### The minimum direct gap of crystals that contain indium and a search for a target value

The task: among 14 crystals that contain indium, find one whose minimum direct gap is 0.52 eV, within 0.10 eV. We run PBE in SIESTA for one crystal at a time.

From earlier calculations, each candidate has a known volume per atom. The table collects them.

| candidate | volume per atom (Å³) |
|---|---|
| In3Ru (P4_2/mnm) | 23.37 |
| InOF (Fddd) | 13.40 |
| AlInP2 (P-4m2) | 23.72 |
| Na2LiInF6 (Fm-3m) | 13.63 |
| InH3O3 (P6_3/m) | 9.66 |
| Ga3InN4 (P-43m) | 12.97 |
| Al3InN4 (Pm-3m) | 9.95 |
| In2PCl (Pmn2_1) | 26.59 |
| InAsTeS2 (Imm2) | 31.03 |
| AlGa2InP4 (Pm) | 22.56 |
| Al2In2Sb3As (Pmm2) | 31.71 |
| ScAlIn2O6 (R3) | 11.69 |
| Cs2ScInBr6 (Fm-3m) | 38.36 |
| ScGaInN3 (I4mm) | 11.77 |

Earlier results for crystals that contain indium show that those with a larger volume per atom mostly have a smaller minimum direct gap. We use this to guide the choice.

First candidate: In3Ru. Its minimum direct gap is 0.63 eV. This is too high, so we go to a crystal with a larger volume per atom. That is In2PCl, with 26.59 Å³. Its result is 0.53 eV. So the search ends here, after two runs. This is the crystal we wanted.